At which pressure does the volume per atom of Si3GeC2 (C222) reach 13.06 Å³, within 0.05 Å³? We answer this with r2SCAN calculations in GPAW. We can run the calculation only at 0, 3, 6 and 9 GPa.

The first run, at 6 GPa, gives 12.94 Å³. The value so far is too low. Since pressure lowers the volume per atom, the next run moves to 3 GPa, which gives 13.17 Å³. No available setting meets the target of 13.06 Å³. It lies between the results for the neighbouring settings 3 GPa and 6 GPa, but both miss the tolerance. The search reports 3 GPa as the closest, with 13.17 Å³, and a linear interpolation places the target at about 4.4 GPa.